This section searches 10 crystals that contain germanium for a Fermi velocity of 3.7 ×10⁵ m/s within 0.2 ×10⁵ m/s, calculating one candidate at a time with optB88-vdW in VASP.

Values of the mean nearest-neighbour distance are available for every candidate from prior calculations. They are given in the table.

| candidate | mean nearest-neighbour distance (Å) |
|---|---|
| Ti2SiGe (Pmmm) | 2.63 |
| TiGe (P6_3/mmc) | 2.54 |
| WSiGe (I4mm) | 2.65 |
| ZnPtGe2 (P-3m1) | 2.60 |
| MnFeCoGe (F-43m) | 2.47 |
| CoGe2 (fluorite) | 2.46 |
| TaGe (P6_3/mmc) | 2.56 |
| Ni3Ge (Cu3Au type) | 2.53 |
| SiGe (NiAs type) | 2.65 |
| NbGe2 (I4/mmm) | 2.79 |

Earlier results for crystals that contain germanium show that those with a larger mean nearest-neighbour distance mostly have a higher Fermi velocity. This guides the choice of the next candidate.

1. For Ni3Ge, the first candidate, the calculation gives 1.4 ×10⁵ m/s.
2. Since the value is too low, the search moves to a larger mean nearest-neighbour distance and takes ZnPtGe2 (2.60 Å), which yields 7.5 ×10⁵ m/s.
3. A straight line through the two latest results reaches the target at a mean nearest-neighbour distance near 2.56 Å. With 2.56 Å, TaGe is the nearest remaining candidate and gives 3.7 ×10⁵ m/s.

This is the crystal that was looked for, and the search stops here.